Calculations with RPBE in Quantum ESPRESSO were run on one candidate at a time to find which of 11 crystals of space group P-4m2 had a band gap of 2.504 eV, within 0.100 eV.

The following values of mean nearest-neighbour distance, one per candidate, came from earlier calculations.

```
candidate	mean nearest-neighbour distance (Å)
YTaO4	2.1026
ScAlN2	1.9877
GaAlN2	1.9297
LuTaO4	2.0661
In2PN	2.3426
MgZnO2	2.0096
LuNbO4	2.0621
GaInN2	2.0533
Al2SbAs	2.5760
NbAlO4	1.9110
AlBN2	1.7057
```

The choice was guided by earlier results for crystals of space group P-4m2: in most of them, a larger mean nearest-neighbour distance came with a smaller band gap.

LuTaO4 was calculated first and gave 2.653 eV.

Since the last result exceeded the target, YTaO4 was tried next, as its mean nearest-neighbour distance of 2.1026 Å was larger. It gave 2.513 eV.

This crystal met the tolerance, and the search ended with it. In total, two runs were made.